This search goes through 11 single layers looking for an electron affinity of 2.7 eV (tolerance 0.1 eV). Each candidate is calculated on its own, using revTPSS in VASP 6.6.1.

Earlier calculations give the band gap for all candidates, collected in this table.

```
candidate   band gap (eV)
Pb8Se5S3              1.5
Ge2Bi2Te5             0.9
PbS                   1.7
Ge2Bi2S5              0.7
W2MoTe4Se2            1.3
GeSe2                 0.0
W2MoSe2S4             1.8
Ge2Bi2Se5             0.7
PbBi2Te4              1.1
PbSe                  1.4
HfSeS                 0.8
```

In earlier results for single layers, those with a larger band gap mostly showed a smaller electron affinity. So we lean on the band gap when choosing.

HfSeS goes first and gives 5.1 eV.

Since the value exceeds the target, the next candidate is PbS, whose band gap is larger at 1.7 eV. Its result is 2.7 eV.

So this crystal is the one the search was after. Done after two runs.